The task: find the biaxial strain in the (001) plane at which BaSnO3 (cubic perovskite) has a band gap of 1.736 eV, to within 0.030 eV. We compute with r2SCAN in VASP. The set of possible settings consists of -3, -2, -1 and 0 % and nothing in between.

At 0 %, the first calculation yields 1.548 eV. We start at the end of the available settings, and the value comes out too low. The remaining settings all lie on one side, so we take -2 % next and find 1.892 eV.

A linear estimate puts the target at about -1.1 %. The closest available setting is -1 %, which yields 1.717 eV. That is close enough to the target 1.736 eV, and the search ends. It takes three runs in total.

Here are all the runs from the steps above, listed in the order in which they run.

```
strain (%),band gap (eV)
0,1.548
-2,1.892
-1,1.717
```